Which of 11 crystals of three elements has a maximum zone-centre phonon frequency without LO shift of 330.2 cm⁻¹, within 30.0 cm⁻¹? Candidates are calculated one after another with HSE06 in the unnamed code. Below, the volume per atom of each candidate is given as found in earlier calculations.

| candidate | structure | volume per atom (Å³) |
|---|---|---|
| NiPdO2 | R-3m | 10.53 |
| P2SeO2 | I4/mmm | 12.23 |
| Ta6CN2 | P-31m | 13.36 |
| NbV3C4 | Pm-3m | 9.37 |
| InPd2Sn | P4/mmm | 18.61 |
| ZrV3C4 | Pm-3m | 9.77 |
| Cu2SiS3 | Cmc2_1 | 17.86 |
| CoAuSn4 | P4/mmm | 21.96 |
| ZrGeO4 | I4_1/a | 10.39 |
| Ti2InW | P4/mmm | 17.29 |
| PdPtSi | half-Heusler | 15.23 |

In earlier results for crystals of three elements, crystals whose volume per atom is larger mostly had a lower maximum zone-centre phonon frequency without LO shift. The search follows this rule within the family.

Starting with InPd2Sn gives 171.0 cm⁻¹. With the result too low, PdPtSi is chosen for its smaller volume per atom of 15.23 Å³. It returns 320.2 cm⁻¹. That value meets the target of 330.2 cm⁻¹, so this crystal is the one looked for.